Target: a Fermi velocity of 8.543 ×10⁵ m/s for YSe (rock salt), within 0.030 ×10⁵ m/s. Variable: biaxial strain in the (001) plane. Method: PBE in FLEUR. Structures: relaxed with PBEsol prior to these calculations. Runs are available only at -2, -1, 0, +1 and +2 %.

At +1 % the result is 8.343 ×10⁵ m/s. The value is too low, and one run does not show the direction. A second run at 0 % gives 8.536 ×10⁵ m/s. This is within tolerance. The search ends.